## Screening crystals that contain magnesium for a target minimum direct gap

The search covers 16 crystals that contain magnesium and looks for a minimum direct gap of 2.257 eV, allowing 0.100 eV. Candidates are calculated singly with HSE06, using VASP.

For each candidate, the mean nearest-neighbour distance is known from previous calculations. The values are as follows.

```
candidate	structure	mean nearest-neighbour distance (Å)
Mg2AsP7	P1	2.2736
MgSiO3	Cmcm	1.8396
MgHgS2	I-42d	2.4782
Mg3Hg2Se5	I-4m2	2.6057
MgCd2S3	Immm	2.6600
MgBe3Ge4P8	C2	2.2277
MgBe2P2	P-3m1	2.2917
MgSnBiP	I2_12_12_1	2.6419
SrMg2As2	P-3m1	2.7782
Mg2SiSnAs4	I-4	2.4549
MgVSbO6	Cm	1.8292
Mg2ScCuS4	I-42m	2.4003
MgHfN2	R-3m	2.2093
MgSe	wurtzite	2.5732
MgHgS2	R-3m	2.3909
MgTiN2	R-3m	2.1002
```

Earlier results for crystals that contain magnesium indicate that a larger mean nearest-neighbour distance mostly goes with a smaller minimum direct gap, and the workflow uses this to choose among the candidates.

The first candidate is MgBe2P2, whose minimum direct gap comes out as 3.540 eV. Since the result lies above the target, a crystal with a larger mean nearest-neighbour distance is taken next: MgHgS2 (I-42d), at 2.4782 Å, which gives 2.286 eV. The result matches the target of 2.257 eV within the tolerance, so the search stops with this crystal.